# Selection of crystals of space group Fdd2 that contain cobalt by lattice parameter a

Among 9 crystals of space group Fdd2 that contain cobalt, one with a lattice parameter a of 9.584 Å, within 0.100 Å, was sought. Each candidate was calculated in turn with PBE in VASP. Known values of mean atomic mass for the candidates are listed below.

| candidate | mean atomic mass (u) |
|---|---|
| CoCuSb4 | 101.6 |
| Sm2Co2Ge | 98.2 |
| Ho2Co2Si | 95.2 |
| CrCoSb4 | 99.7 |
| FeCoSb4 | 100.3 |
| Lu2AlCo2 | 99.0 |
| CoAg | 83.4 |
| Sr2Co2Ge | 73.1 |
| CoPdB | 58.7 |

Earlier results for crystals of space group Fdd2 that contain cobalt showed that those with a higher mean atomic mass mostly had a larger lattice parameter a. This guided the choice of candidates.

1. The search started from CrCoSb4, which gave 11.709 Å.
2. To bring the value down, a lower mean atomic mass was needed. Sr2Co2Ge, with a mean atomic mass of 73.1 u, came next and gave 9.678 Å.

With this, the crystal matching 9.584 Å had been found, after two runs.